## Locating the biaxial strain in the (0001) plane at which Al (hcp) attains a given strain normal to the plane

We seek the biaxial strain in the (0001) plane at which the strain normal to the plane of Al (hcp) equals -0.286 % to within 0.100 %. The calculations use PBEsol as implemented in the unnamed plane-wave code. Runs are limited to -1, -0.5, +0.5 and +1 %, and no intermediate settings are available.

The initial calculation at +1 % yields -0.847 %. Physically, a crystal that is stretched in a plane usually gets thinner across it. As the value so far is too low, the next run was made with +0.5 %, which yields -0.322 %. This agrees with the target of -0.286 % within the tolerance, and the search ends after two runs.